Longitudinal speed of sound among crystals with the rock-salt structure

We look for a crystal with a longitudinal speed of sound of 4.68 km/s, allowing 0.10 km/s. There are 10 candidates, all crystals with the rock-salt structure. The calculations use PET-OMat-S in UPET 0.3.1, one candidate at a time.

We already have the mean nearest-neighbour distance of each candidate from earlier calculations. They are listed below.

| candidate | mean nearest-neighbour distance (Å) |
|---|---|
| NbN | 2.228 |
| SnO | 2.560 |
| SnS | 2.924 |
| GaAs | 2.694 |
| SnSe | 3.028 |
| TmN | 2.406 |
| NaH | 2.415 |
| SnTe | 3.202 |
| MgO | 2.128 |
| KF | 2.711 |

The rule for crystals with the rock-salt structure is simple. A larger mean nearest-neighbour distance mostly comes with a lower longitudinal speed of sound. So mean nearest-neighbour distance guides the search.

1. First candidate: SnS. Result: 4.13 km/s.
2. The value is too low. A smaller mean nearest-neighbour distance should help, so we try KF (2.711 Å). It gives 4.63 km/s.

The result meets 4.68 km/s. This is the crystal we sought, found after two runs.